Calculations with PBEsol in GPAW 26.7.0 are used to determine the biaxial strain in the (0001) plane at which Si5Ge (P3m1) has a mean nearest-neighbour distance of 2.366 Å, within 0.001 Å. Because the runs were restricted to 0, +0.75, +1.5 and +2.25 %, intermediate settings are not considered here.

The first run, at 0 %, gives 2.361 Å. As the result is too low and stretching a crystal usually moves its atoms apart, the search moves to +0.75 %. That run gives 2.366 Å. The result is close enough to the target value of 2.366 Å, so the search ends after two runs.